Our question: at what strain along [100] under uniaxial stress does the band gap of Al2GaPN2 (P2_1) reach 3.53 eV, within 0.01 eV? We answer it with HSE06@PBE calculations in GPAW 26.7.0. All structures had already been relaxed with PBE. The calculations here used those structures. We can only run the calculation at a fixed set of settings. These are 0, +1, +2 and +3 %.

The first run is at 0 %. It gives 3.60 eV. The first run sat at the edge of the available settings. Its result was too high, so every remaining candidate lies on one side. We try +1 % and get 3.57 eV. Fit a straight line to the last two points. The target falls at roughly +2.3 %. So we run at +2 %, the nearest setting. We get 3.53 eV. This is close enough to the target of 3.53 eV. We stop here.